## Finding the pressure that gives TiVO4 (I-4m2) the right lattice parameter a

At what pressure does TiVO4 (I-4m2) arrive at a lattice parameter a of 3.7325 Å, give or take 0.0006 Å? The search below answers this with PBEsol calculations in VASP 6.6.1. Because runs can only be performed at 0, 4, 8, 12 and 16 GPa, the question comes down to choosing among these settings.

The first run, at 0 GPa, gives 3.7443 Å. So far the result is too high. Physics offers a guide here: pressure usually shortens the lattice parameters. Following that hint, the next run uses 8 GPa and yields 3.7339 Å. The last step went the right way but not far enough, so the next run goes further, to 16 GPa. It gives 3.7272 Å. The runs at 8 GPa and 16 GPa fall on either side of the target, so the next one goes to 12 GPa, between them, giving 3.7309 Å. Settings 8 GPa and 12 GPa sit next to each other in the available range, and the target of 3.7325 Å falls between their results. Neither is close enough to count, however. The best that can be offered is 8 GPa, which gives 3.7339 Å, together with a linear estimate of about 9.9 GPa for where the target would be reached.